### Matching a set effective hole mass within crystals that contain magnesium

The task is to find, among 12 crystals that contain magnesium, the one with an effective hole mass of 1.610 mₑ within 0.090 mₑ. Calculations with PBE in GPAW 26.7.0 treat the candidates one by one. Earlier calculations give the band gap of each candidate, as the following table lists.

\begin{tabular}{lrr}
\hline
candidate & structure & band gap (eV) \\
\hline
Mg2TiSiO6 & R3 & 3.4 \\
SrMgSe2 & R-3m & 2.2 \\
Ca2Mg4Bi3Sb & Cm & 0.7 \\
BaSrMg4Bi4 & P-3m1 & 0.5 \\
Mg2As2O7 & C2/m & 3.1 \\
Ba3CaMg2B3O9F3 & R3 & 4.0 \\
Mg4H3F5 & Imm2 & 5.1 \\
MgZn2Ge3O6 & P3m1 & 0.5 \\
MgZn3SeS3 & Pm & 1.9 \\
MgZn2HgS4 & P3m1 & 1.0 \\
Mg6Te2SeS3 & P3m1 & 1.4 \\
Ba3Mg2ZnB3O9F3 & R3 & 4.0 \\
\hline
\end{tabular}

Earlier results for crystals that contain magnesium show that those with a larger band gap mostly have a larger effective hole mass. This guides the choice of candidates.

Starting with Ba3CaMg2B3O9F3, the search obtains 4.614 mₑ. Too high. A candidate with a smaller band gap follows, namely BaSrMg4Bi4 at 0.5 eV, and yields 0.100 mₑ. A linear estimate from the last two results places the target near a band gap of 1.7 eV. The closest candidate left is MgZn3SeS3, at 1.9 eV, which yields 0.412 mₑ. That is too low, so the next candidate has a larger band gap: Mg2TiSiO6, with a band gap of 3.4 eV. It gives 1.668 mₑ. The crystal therefore fits the target, which ends the search.